**ScAl2InO6 (R3): setting the volume per atom by changing the biaxial strain in the (10-10) plane**

The target is a volume per atom of 10.462 Å³ for ScAl2InO6 (R3), with a tolerance of 0.030 Å³. The biaxial strain in the (10-10) plane is varied, and each setting is calculated with SevenNet-0 in SevenNet. Only the values -2, -1, 0, +1 and +2 % can be sampled in the calculations.

The search begins at 0 %, which gives 10.315 Å³.

The value so far is too low. We know that stretching a crystal usually gives it more volume. The next run therefore used +1 %. It gave 10.446 Å³.

This is within the tolerance of the target. The search ends here.